**Looking through single layers for a given electron affinity**

The question is which of 13 single layers has an electron affinity of 5.346 eV, within 0.080 eV. I calculated the electron affinity for one candidate at a time, with r2SCAN in the unnamed plane-wave code. I took structures that had already been relaxed with rVV10. I looked up the band gap for each candidate in earlier calculations. The table below lists them.

```
candidate,band gap (eV)
Al2Ge2Se5,0.25
BN,5.25
TiGaCl6,0.35
CrCoS2Br2,0.25
SnSb2Te4,0.82
PdS2,1.31
Ge2BrN,1.28
FePTe3,0.28
AlB3P4,0.63
BAs,1.01
FeClO,0.53
Sc2TeSe2,1.42
SnS2,1.82
```

Among single layers, a larger band gap mostly goes with a smaller electron affinity. That is what earlier results show. It guided my choice here.

I started with Ge2BrN, which gives 4.428 eV. The value is too low. Next came TiGaCl6, with a smaller band gap of 0.35 eV. That gives 5.418 eV. That matches the target of 5.346 eV. The search ends with this crystal, after two runs.